Which of 9 crystals of space group I-4 has an effective hole mass of 0.375 mₑ, within 0.060 mₑ? I calculated the effective hole mass with GLLB-SC in GPAW 26.7.0, one candidate at a time. Before the calculations, the crystal structures had been relaxed with PBE.

I start from the band gaps obtained in earlier calculations, which the table below gives for each candidate.

```
candidate   band gap (eV)
Ga2CdSe4             2.38
Zn4TeSe2S            2.08
InPS4                4.04
SiC5N8               1.81
Si9Sn                1.09
MgZnCd2Te4           2.03
MgZnCd2S4            3.32
MgZnCd2Se4           2.28
Zr2SiGeO8            6.94
```

For crystals of space group I-4, earlier results indicate that a larger band gap mostly goes with a larger effective hole mass, and I chose the candidates with this in mind.

For the first candidate, Zr2SiGeO8, the effective hole mass is 1.864 mₑ. Too high, so I looked for a smaller band gap and took MgZnCd2S4 (3.32 eV). The result is 0.509 mₑ. A straight line through the last two results puts the target at a band gap of about 2.96 eV. Of the remaining candidates, Ga2CdSe4 comes closest (2.38 eV), and it gives 0.391 mₑ. This crystal meets the target of 0.375 mₑ, and I ended the search here.